### Which crystal fits? A target basal-plane thermal expansion coefficient at 300 K among crystals of space group P-3m1

This search covers 11 crystals of space group P-3m1. The goal is a basal-plane thermal expansion coefficient at 300 K of 33.04 ×10⁻⁶/K, within 0.10 ×10⁻⁶/K. Candidates are calculated one at a time with PBEsol in Quantum ESPRESSO 7.5.

Previous calculations provide the shear modulus for all candidates. They are listed in the following table.

| candidate | shear modulus (GPa) |
|---|---|
| BaMg2Sb2 | 25.85 |
| SrCd2As2 | 30.04 |
| AlIn2N3 | 117.18 |
| SrZn2As2 | 33.91 |
| SrZn2N2 | 83.57 |
| Cs2PdC2 | 13.17 |
| Y2O3 | 51.19 |
| CaAl2Si2 | 41.37 |
| CaCd2As2 | 31.51 |
| La2O3 | 43.85 |
| CaMg2Sb2 | 27.70 |

For crystals of space group P-3m1, earlier results link two properties. A higher shear modulus mostly comes with a smaller basal-plane thermal expansion coefficient at 300 K. We pick candidates with this in mind.

SrZn2N2 is calculated first. Its basal-plane thermal expansion coefficient at 300 K is 10.63 ×10⁻⁶/K. We are below the target. Next is Cs2PdC2, with a lower shear modulus of 13.17 GPa. Its result is 33.04 ×10⁻⁶/K. This crystal meets the tolerance. The search ends after two runs.